Tuning the in-plane stress of In4NiAg6Au (Cm) by biaxial strain in the (010) plane

For In4NiAg6Au (Cm), the biaxial strain in the (010) plane is sought that gives an in-plane stress of 2.0 GPa to within 0.2 GPa. Each setting is evaluated with PBEsol in VASP 6.6.1. Runs can be carried out at -2, -1, +1 and +2 %, and at no other settings.

The first run, at -1 %, gives -1.5 GPa. As the result is too low and more stretching needs more tensile stress, the search moves to +2 %. That run gives 2.4 GPa. Since the results at -1 % and +2 % bracket the target, +1 %, which lies between them, is tried next and yields 1.3 GPa. The target 2.0 GPa falls between the results for +1 % and +2 %, which are adjacent settings. Both miss the tolerance. Closest: +2 %, at 2.4 GPa. A straight line between the two results crosses the target near +1.6 %.